### Finding the share of Li replaced by Mn that gives LiH2N (P4_2/ncm) the right lattice parameter c

To settle which share of Li replaced by Mn yields a lattice parameter c of 9.0469 Å for LiH2N (P4_2/ncm), within 0.0300 Å, a series of PBE+D3(BJ) calculations was run in VASP. Because runs can only be performed at 0, 6.25, 12.5 and 25 %, the question comes down to choosing among these settings.

Starting at 6.25 %, the calculation returns 8.9839 Å. This result is below the target, and one run alone cannot show which way the setting should move, so the next run is made at 25 %, giving 9.3360 Å.

A straight line through the last two runs reaches the target at about 9.6 %. The nearest available setting is 12.5 %, which gives 9.0618 Å. The result sits close enough to the target to count as a hit, and the search finishes after three runs.